Among 12 crystals of space group P-1, one with a mean nearest-neighbour distance of 2.8756 Å within 0.0400 Å is sought. Candidates are calculated one after the other with PET-OMAD-S using UPET.

The following table lists the known mean atomic mass of each candidate.

```
candidate      mean atomic mass (u)
TaNbRe2Si8                       73
SiGeSn2Se8                       81
Ba3Ge2B6O16                      33
Hf4ZnAl4Ga2Ag                    95
ZrHfSi4                          64
V2AlGaO8                         27
TaNb2WO8                         57
HfWO4                            71
Sb4Te3Se3                       111
AlGa3As2P2                       56
TaVO5                            45
YSc4Al4InN10                     32
```

In selecting candidates, use is made of the observation, based on earlier results for crystals of space group P-1, that a higher mean atomic mass is mostly associated with a larger mean nearest-neighbour distance. For AlGa3As2P2, the first crystal considered, the mean nearest-neighbour distance comes out as 2.3587 Å. To raise the result, a candidate with a higher mean atomic mass is selected, namely Hf4ZnAl4Ga2Ag (95 u). It yields 2.7253 Å. The straight line defined by the last two results reaches the target at a mean atomic mass of approximately 111 u. The next calculation is therefore made for Sb4Te3Se3, whose mean atomic mass of 111 u is closest, and gives 2.8833 Å. The result matches the target of 2.8756 Å within the tolerance, so this crystal is identified as the one sought.